Find the pressure for which the mean nearest-neighbour distance of MnFePdPt (Pmmm) equals 2.632 Å, within 0.002 Å. The calculations use PBEsol and run in VASP. Only the following settings can be computed: 0, 2.5, 5 and 10 GPa.

The first run is at 0 GPa. It gives 2.651 Å. We have a value that is too high. It is known that pressure usually brings the atoms closer together. This points to 5 GPa as the next setting. That run gives 2.631 Å. The result lies within the tolerance. We are done after two runs. If we interpolate between the runs, the value 2.632 Å lies at about 4.75 GPa.